The thickness of a film with (11-20) faces at which the surface energy of AlGaAsN (P3m1) reaches -0.12 J/m², within 0.03 J/m², was determined by calculations with PET-OMat-S in UPET 0.3.1. Only 5.3, 7, 8.8 and 10.6 Å are available as settings for these runs.

A first run was made at 10.6 Å and gave -0.23 J/m². Since the first run already used an extreme setting and its value came out too low, the search could only continue in one direction. The next run was made at 8.8 Å, which gave -0.10 J/m². The target of -0.12 J/m² is met within the tolerance, so no further runs were needed.